The question here is which biaxial strain in the (10-10) plane gives La5AgPb3 (P6_3/mcm) a mean nearest-neighbour distance of 3.308 Å, to within 0.001 Å. Calculations with MACE-MPA-0, run in MACE, are used to answer it. We can perform runs at 0, +0.8, +1.6 and +2.4 %, but at no other settings.

Starting at 0 %, the result is 3.319 Å.

The value obtained at the extreme setting used first is too high. This leaves only the settings on one side to be examined, beginning with +0.8 %, for which the calculation gives 3.317 Å.

The last step was not yet far enough. The next setting, +2.4 %, lies beyond it and gives 3.301 Å.

A linear estimate from the last two points puts the target near +1.70 %, so the run is made at +1.6 %, the closest setting available, and gives 3.308 Å.

With this the target of 3.308 Å is met within the tolerance, and the search is complete.